The band gap of AlB3N4 (P-4m2) was calculated with tblite 0.8.0 at the GFN1-xTB level for several values of the biaxial strain in the (110) plane, until a value of 1.660 eV was reached within 0.050 eV. The search is limited to the values -3, -1.5, 0, +1.5 and +3 %, at which calculations can be performed.

The search was started at 0 %, where 2.176 eV was found. A second run at -3 % was made to determine the direction, since the first value was too high. It yielded 2.640 eV. A linear estimate based on the last two results places the target near +3.3 %. The closest available setting is +3 %, at which 1.630 eV was obtained. Agreement within the tolerance was thereby reached after three runs, and the search was ended.

All runs described above are listed in the following table in the order in which they were performed.

```
strain (%)  band gap (eV)
0                   2.176
-3                  2.640
3                   1.630
```